# Tuning the minimum direct gap of TaNbN2 (Imm2) by biaxial strain in the (001) plane

The study seeks the biaxial strain in the (001) plane at which TaNbN2 (Imm2) has a minimum direct gap of 0.64 eV, within 0.02 eV. We run PBEsol in GPAW to find it. Runs are available at -1.5, 0, +1.5 and +3 % and at no other setting.

The first run, at -1.5 %, gives 0.78 eV. With the first run at an end setting already too high, the search continues in the one direction left open. It tries +1.5 % and obtains 0.50 eV. The last two runs define a straight line that hits the target at about 0.0 %. We calculate at the nearest available setting, 0 %, which gives 0.63 eV. This falls inside the tolerance, and no further run is needed.